The question here is which of 14 crystals with the half-Heusler structure has a maximum zone-centre phonon frequency without LO shift of 221.3 cm⁻¹, within 10.0 cm⁻¹. The maximum zone-centre phonon frequency without LO shift was calculated with PBEsol in VASP, for one candidate at a time.

The table below gives the mean nearest-neighbour distance for each candidate, as obtained in earlier calculations.

```
candidate  mean nearest-neighbour distance (Å)
PtWSi                                    2.546
HfPdSi                                   2.598
TiIrAs                                   2.544
TiRhAs                                   2.522
InPtSn                                   2.773
LiMgSn                                   2.749
LuPtBi                                   2.845
AlInSi                                   2.760
TiCoAs                                   2.398
LiGaAu                                   2.601
HfNiSi                                   2.477
TiCuPt                                   2.492
LiAlC                                    2.118
CoMoSi                                   2.377
```

The choice is guided by earlier results for crystals with the half-Heusler structure: those with a larger mean nearest-neighbour distance mostly have a lower maximum zone-centre phonon frequency without LO shift.

For the first candidate, LiMgSn, the calculation yields a maximum zone-centre phonon frequency without LO shift of 386.8 cm⁻¹. Too high a value calls for a larger mean nearest-neighbour distance. The next candidate is LuPtBi, at 2.845 Å, and it gives 128.0 cm⁻¹. The linear estimate based on the last two results is a mean nearest-neighbour distance of about 2.810 Å. We therefore calculated InPtSn, whose mean nearest-neighbour distance of 2.773 Å is the closest among those left, and obtained 138.1 cm⁻¹. The result falls short of the target, which points to a crystal with a smaller mean nearest-neighbour distance. For AlInSi, with 2.760 Å, the value is 215.3 cm⁻¹. This meets the target: AlInSi gives 215.3 cm⁻¹. In total, four runs were made.